Using PBE+D3(BJ) in ABINIT, we calculate the strain normal to the plane of MgAl2SiO6 (P-3m1) at several values of the biaxial strain in the (0001) plane until it reaches -1.1 %, within 0.2 %. Calculations are available only at -3, -1.5, +1.5 and +3 %, so the answer has to be chosen from among these settings.

A first calculation at -1.5 % yields 1.0 %. The result up to now is too high. It is known that a crystal that is stretched in a plane usually gets thinner across it, so the setting should be changed in that sense, and we therefore try +3 %, obtaining -2.4 %. A linear estimate based on the last two runs gives about +1.3 %. The nearest possible setting, +1.5 %, yields -1.1 %. Since this lies within the tolerance of the target value, we stop here, having made three runs in total.